## BaSrZrTiO6 (Pmmm): mean nearest-neighbour distance as a function of pressure

The question is at which pressure the mean nearest-neighbour distance of BaSrZrTiO6 (Pmmm) reaches 2.1293 Å, within 0.0020 Å. Calculations with rigid-ion Morse in LAMMPS answer it. Only the settings 0, 2, 4, 6 and 8 GPa are available for runs.

The search starts at 4 GPa. The value there is 2.1448 Å.

The value so far is too high. It is known that pressure usually brings the atoms closer together. The next setting is chosen on the side this points to. That setting is 8 GPa. It gives 2.1296 Å.

This is close enough to the target. No further runs are needed.